We sought which of 13 crystals of space group Immm has a bulk modulus of 147 GPa, within 9 GPa, calculating the bulk modulus one candidate at a time with PET-OMat-S in UPET. Earlier calculations provide the mean nearest-neighbour distance for every candidate, as summarized below.

| candidate | mean nearest-neighbour distance (Å) |
|---|---|
| Hf3Ti4N7 | 2.16 |
| Ta3NiC4 | 1.88 |
| Nb3CN2 | 2.19 |
| Ti5CN4 | 2.13 |
| HfV2C3 | 2.12 |
| CaMg3H8 | 1.97 |
| Fe3Co | 2.46 |
| Y2Ni2Ge | 2.65 |
| Zr2HfTi2N5 | 2.20 |
| PdW2B2 | 2.09 |
| Co2RuSi6 | 2.35 |
| InCuAu2Sn2 | 2.82 |
| Ta2VC3 | 2.18 |

Among crystals of space group Immm, a larger mean nearest-neighbour distance has mostly gone with a lower bulk modulus in earlier results, and the choice of candidates is guided by this.

The first candidate is Hf3Ti4N7, with a calculated bulk modulus of 253 GPa.

Being too high, this led us to a candidate with a larger mean nearest-neighbour distance, namely Fe3Co (2.46 Å), for which the calculation gives 163 GPa.

With the result above the target, we turned to Y2Ni2Ge, whose mean nearest-neighbour distance of 2.65 Å is larger, and found 93 GPa.

The search therefore concludes without finding a suitable crystal. According to the guiding rule and the values obtained so far, the mean nearest-neighbour distance of the wanted crystal should lie between 2.46 Å and 2.65 Å, but every untried candidate lies outside this window. The nearest value, 163 GPa, was found for Fe3Co.